Our target is a volume per atom of 10.348 Å³ for CrCoPt2O4 (C2/m), within 0.010 Å³. We vary the biaxial strain in the (001) plane and calculate each setting with PBEsol in VASP. The answer has to come from a fixed set of settings, because runs are possible only at -1.5, -0.75, 0 and +0.75 %.

A first calculation at 0 % gives 10.481 Å³.

The value so far is too high. Since stretching a crystal usually gives it more volume, we move to -1.5 %, which gives 10.349 Å³.

This is within the tolerance, so the search stops here.